Step by step: choosing the pressure for a wanted volume per atom in BiSbTe3 (P3m1)

Here we want to know what pressure brings the volume per atom of BiSbTe3 (P3m1) to 32.6 Å³, within a tolerance of 0.1 Å³. Each step is a calculation with r2SCAN+D3(BJ) using GPAW. Before you choose, check which settings are available. The calculations exist only for 0, 0.5, 1 and 2 GPa.

At 2 GPa, the first run comes out at 31.9 Å³. So far the value is too low. Since pressure lowers the volume per atom, the next setting should lie on the side this points to, so we try 1 GPa. It gives 32.6 Å³. That is within the tolerance of the target, so the search is finished.